A search among films with (0001) faces for a prescribed ionisation energy

Which of 10 films with (0001) faces has an ionisation energy of 8.2 eV, within 0.1 eV? To answer this, the ionisation energy is calculated candidate by candidate at the PBE0@PBE level using GPAW. Prior to these calculations, all structures were relaxed using PBE. For each candidate, the band gap is already available from earlier calculations and is reported below.

```
candidate,crystal structure,film,band gap (eV)
Ge3N4(0001),–,"8 Å, N at the surface",2.581
SiO2(0001),P3_121,7.4 Å,6.179
Li3Sb(0001),P6_3/mmc,4.2 Å,2.400
In2O3(0001),R-3c,14.8 Å,3.167
Ge15As2N18(0001),–,"8 Å, As at the surface",2.757
Si5Se2O8(0001),–,"9 Å, Se at the surface",4.295
ZnSnO3(0001),R-3,9.5 Å,4.410
Al2O3(0001),R-3c,4.4 Å,5.785
AlGaO3(0001),R-3,8.9 Å,6.016
In2S3(0001),R-3c,8.9 Å,3.372
```

For films with (0001) faces, earlier data suggest that the ionisation energy is mostly higher where the band gap is larger, which is used to direct the search.

1. The first candidate, In2S3(0001), gives an ionisation energy of 7.9 eV.
2. The result is below the target, so Si5Se2O8(0001), with a larger band gap of 4.295 eV, is calculated next and gives 7.6 eV.
3. Contrary to expectation, Si5Se2O8(0001) takes the result further from the target. The band gap is thus not all that matters, and the search proceeds. With the value too low, a larger band gap is sought, and Al2O3(0001) (5.785 eV) is selected. It returns 7.3 eV.
4. The calculation for Al2O3(0001) runs against the rule of thumb, moving away from the target, so the band gap cannot be the only guide. We continue with the remaining candidates. With the value too low, a larger band gap is sought, and SiO2(0001) (6.179 eV) is selected. It returns 10.2 eV.
5. The last two results, joined by a straight line, point to a band gap of about 5.907 eV. Among the candidates left, AlGaO3(0001) is nearest, with 6.016 eV, and gives 8.2 eV.

As this matches the target within the tolerance, the crystal sought has been found and the search terminates.